Candidates come from a set of 11 crystals that contain cobalt, and r2SCAN calculations in the unnamed code give the density of states near the Fermi level of each in turn until one reaches 0.87 states/eV per atom, within 0.02 states/eV per atom. The crystal structures come from a prior relaxation with PBEsol. The table below lists the known mean atomic mass for every candidate.

```
candidate,structure,mean atomic mass (u)
VAlCo2,Heusler,49
VCoB2,I-4m2,33
In2Co3S2,R-3m,67
Co5Si3Ge2,C2/m,52
Ba2VCoO6,Pmm2,48
CoCu3,C2/c,62
CrCoSi2,P2_1,42
Al5Co2Pt3,Cmmm,84
Fe2CoNi2,R-3m,58
La2Co3,Cmce,91
AlCoCuIr,I-4m2,85
```

The choice follows a trend in earlier results for crystals that contain cobalt: where the mean atomic mass is higher, the density of states near the Fermi level is mostly higher as well.

For the first candidate, In2Co3S2, the calculation yields a density of states near the Fermi level of 0.65 states/eV per atom.

This is too low, so the next candidate has a higher mean atomic mass: Al5Co2Pt3, at 84 u. It gives 0.31 states/eV per atom.

The result for Al5Co2Pt3 moves away from the target, against the rule of thumb, so the mean atomic mass does not decide the outcome alone. The search continues. Since the value is too low, the next choice is La2Co3, with a higher mean atomic mass of 91 u. The calculation returns 0.87 states/eV per atom.

The search therefore ends with this crystal as the one sought.